### The biaxial strain in its plane at which BiSbS3 (single layer) reaches a target band gap

At which biaxial strain in its plane does the band gap of BiSbS3 (single layer) reach 0.285 eV, within 0.020 eV? LDA calculations in FLEUR MaX-R8.1 answer this. A relaxation with PBE provides the crystal structures used here. Runs are possible at 0, +1.5, +3 and +6 %, and at no other setting.

The first run, at 0 %, gives 0.721 eV. The run at the extreme setting returns a value above the target. This leaves settings on one side only, and the next candidate there is +3 %. It yields 0.489 eV. Through the last two results, a straight line hits the target near +5.6 %. At +6 %, the nearest setting we can use, we get 0.290 eV. That is close enough to the target 0.285 eV, and the search ends. It takes three runs in total.

The table lists every run described above, in the order in which we make them.

| strain (%) | band gap (eV) |
|---|---|
| 0 | 0.721 |
| 3 | 0.489 |
| 6 | 0.290 |